Finding the thickness of a film with (010) faces that gives WSiGe (Pmmn) a wanted surface energy

The aim is to find the thickness of a film with (010) faces at which WSiGe (Pmmn) has a surface energy of 1.642 J/m², to within 0.002 J/m². Runs are made with PET-OMat-S in UPET 0.3.1. Possible runs are restricted to the settings 4, 8, 12 and 16 Å.

Run 1 is at 8 Å. It gives 1.653 J/m². That is higher than wanted, but from one run the direction is unclear. A run at 4 Å gives 1.733 J/m².

Wrong direction. A run at 12 Å, on the opposite side, gives 1.642 J/m². With this, the target 1.642 J/m² is met within the tolerance. The search is complete.